This brief searches 11 crystals of space group Cm for an effective hole mass of 0.218 mₑ within 0.030 mₑ. Candidates are calculated one by one with vdW-DF-cx in SIESTA 5.4.2. The table sets out the minimum direct gap of every candidate, as known from earlier calculations.

```
candidate   minimum direct gap (eV)
AlGa2As2P                      1.17
Mg2Zn3CdO6                     1.20
MgZn5O6                        1.26
Mg2ZnHgTe4                     1.10
GaAlN2                         2.93
GaAlAs2                        0.91
WSeS                           1.39
Mg2ZnCdSe4                     1.50
Al8Sb3As5                      0.82
AlGa2SbAs2                     0.42
GaAlSb2                        0.37
```

Earlier results for crystals of space group Cm show that those with a larger minimum direct gap mostly have a larger effective hole mass, which guides the choice.

The search starts with AlGa2SbAs2, which gives 0.082 mₑ. Below target. Next is Al8Sb3As5, whose minimum direct gap is larger, at 0.82 eV. It returns 0.217 mₑ. Close enough to 0.218 mₑ, so this crystal is the one looked for.